Which of these 8 crystals of two elements reaches a c-axis Drude plasma energy of 3.6 eV, to within 0.1 eV? Candidates were calculated one by one, LAK in VASP. Known volumes per atom from earlier calculations, per candidate:

\begin{tabular}{lrr}
\hline
candidate & structure & volume per atom (Å³) \\
\hline
MoC & WC type & 10.6 \\
IrRu & WC type & 14.3 \\
LiAs & P4/mmm & 16.4 \\
WC & WC type & 10.5 \\
TiAl & P4/mmm & 16.4 \\
TiH2 & I4/mmm & 7.3 \\
PtRu & WC type & 15.1 \\
LiBi & P4/mmm & 25.6 \\
\hline
\end{tabular}

For crystals of two elements, previous results show a trend: larger volume per atom, mostly higher c-axis Drude plasma energy. The choice of candidates follows it.

Starting with LiAs, the c-axis Drude plasma energy comes out as 4.0 eV.

That is above target. Next is PtRu, with a smaller volume per atom of 15.1 Å³. Result: 6.2 eV.

Contrary to the rule of thumb, PtRu lands further from the target, so more than volume per atom matters. Since the value is too high, a smaller volume per atom is needed. TiH2, with 7.3 Å³, gives 3.3 eV.

Too low. Moving to a larger volume per atom, I ran MoC (volume per atom 10.6 Å³) and got 3.5 eV.

The answer is MoC, with 3.5 eV against a target of 3.6 eV, after four runs.